The task is to find, among 11 crystals of space group Imm2 that contain oxygen, one with a band gap of 1.790 eV, give or take 0.100 eV. Candidates are calculated one by one with mBJ in VASP. The structures used here come from an earlier relaxation with r2SCAN, a different method from the one used for the values. The mean atomic mass of each candidate is already known, and is listed below.

```
candidate,mean atomic mass (u)
LaYAl2O6,37.8
Si2SnPbO8,42.5
ZrFePbBiO6,65.9
Na2Bi2S3O,72.0
AgAu3Bi4O8,103.9
Si2GeSnO8,31.3
HfSi2SnO8,40.1
Si2SnCO8,26.2
TiFePbBiO6,61.6
YScAl2O6,28.4
Ti2SiGeO8,27.0
```

Among crystals of space group Imm2 that contain oxygen, a higher mean atomic mass has usually gone together with a smaller band gap. That pattern steers the search.

For LaYAl2O6, the first crystal calculated, the band gap is 4.963 eV. Too high, so we turn to a higher mean atomic mass, choosing AgAu3Bi4O8 (103.9 u), which gives 1.834 eV. This crystal is the one the search set out to find.